Search over strain along [001] under uniaxial stress for a target mean nearest-neighbour distance of NiPdSi2 (Pmn2_1)

Calculations (LDA, VASP 6.6.1) are used to find at which strain along [001] under uniaxial stress the mean nearest-neighbour distance of NiPdSi2 (Pmn2_1) equals 2.328 Å, to within 0.001 Å. Only the settings 0, +1, +2 and +3 % are available for calculation.

At 0 %, 2.318 Å is obtained.
Because stretching a crystal usually moves its atoms apart, and the value obtained so far is too low, the search was moved to +2 %. This run gave 2.325 Å.
A straight line through the last two runs reaches the target at about +2.9 %. The nearest available setting, +3 %, gives 2.328 Å.
This meets the target of 2.328 Å within the tolerance. No further runs were made.